### Finding a match for a given longitudinal speed of sound in crystals of space group I-42m

Which of these 10 crystals of space group I-42m has a longitudinal speed of sound of 2.98 km/s, within 0.10 km/s? We calculate the longitudinal speed of sound one candidate at a time, using PET-OMat-S in UPET. Candidates and their known mean atomic mass:

| candidate | mean atomic mass (u) |
|---|---|
| Be3CoO4 | 18.75 |
| CoCu2GeTe4 | 96.13 |
| GaAgHg2Te4 | 136.15 |
| Ga2CdSiAs4 | 72.45 |
| VAu4O4 | 100.31 |
| Mn2GaAgSe4 | 75.42 |
| ZnGa2SnN4 | 47.45 |
| NaGa2CuTe4 | 92.05 |
| Zn2AlAgS4 | 49.23 |
| Cu3SbTe4 | 102.85 |

Earlier results for crystals of space group I-42m show that a higher mean atomic mass mostly goes with a lower longitudinal speed of sound. This guides the choice.

The first run is on NaGa2CuTe4. It gives 3.20 km/s. Too high, so we look for a higher mean atomic mass. CoCu2GeTe4 has 96.13 u. It gives 3.05 km/s. This crystal fits the target 2.98 km/s. The search ends here, after two runs.